This memo records a search for the volume per atom at which Ti (diamond) reaches a pressure of −3.4 GPa, give or take 0.4 GPa. All runs use PBEsol in VASP 6.6.1. My runs are limited to 13.971, 19.444, 19.487, 20.826, 21.182, 22.876 and 23.724 Å³.

My first setting was 21.182 Å³, which gives 0.2 GPa. The value so far is too high. Since a smaller volume means a higher pressure, I moved to 22.876 Å³, which gave −2.4 GPa. From the last two runs, a linear estimate points to about 23.528 Å³, so I chose 23.724 Å³ as the nearest available setting. It gives −3.3 GPa. With −3.3 GPa at 23.724 Å³, the target of −3.4 GPa is met.

The table below lists every run described above, in the order I made them.

```
volume per atom (Å³)  pressure (GPa)
21.182                           0.2
22.876                          −2.4
23.724                          −3.3
```